The workflow calculates the Young's modulus of 13 crystals that contain bismuth, one at a time. It stops when a result lies within 5 GPa of 110 GPa. The calculations use PBEsol in the unnamed code. The following table lists the formation energy of each candidate. These values come from earlier calculations.

<table>
<tr><th>candidate</th><th>formation energy (eV/atom)</th></tr>
<tr><td>TiBiO3 (cubic perovskite)</td><td>−2.0638</td></tr>
<tr><td>K3Bi (Fm-3m)</td><td>−0.3676</td></tr>
<tr><td>Al2In2BiP3 (Amm2)</td><td>−0.1759</td></tr>
<tr><td>V4Fe4Bi3As (P-43m)</td><td>0.0285</td></tr>
<tr><td>TaNbBi2O8 (P2)</td><td>−2.2256</td></tr>
<tr><td>CuBiPCl (Pmn2_1)</td><td>−0.2263</td></tr>
<tr><td>MgSn2Bi2 (R-3m)</td><td>−0.0377</td></tr>
<tr><td>AlGaBiAs (P3m1)</td><td>−0.0804</td></tr>
<tr><td>K2BiSbTe4 (C2/m)</td><td>−0.5544</td></tr>
<tr><td>Tl3BiSe3 (R3m)</td><td>−0.3053</td></tr>
<tr><td>Ba2NbBiO6 (P4/mmm)</td><td>−2.4113</td></tr>
<tr><td>Ca6SnBiN2 (Fm-3m)</td><td>−0.9958</td></tr>
<tr><td>Bi4TeSeO4 (Cmmm)</td><td>−0.9792</td></tr>
</table>

For crystals that contain bismuth, earlier results show a trend. Where the formation energy is higher, the Young's modulus is mostly lower. The choice of candidates follows this trend. Candidate one is Bi4TeSeO4. It yields 96 GPa. Since the value is too low, the next crystal needs a lower formation energy. Ca6SnBiN2 has a formation energy of −0.9958 eV/atom. Its calculated value is 107 GPa. This is the crystal the search was looking for. It was found after two runs.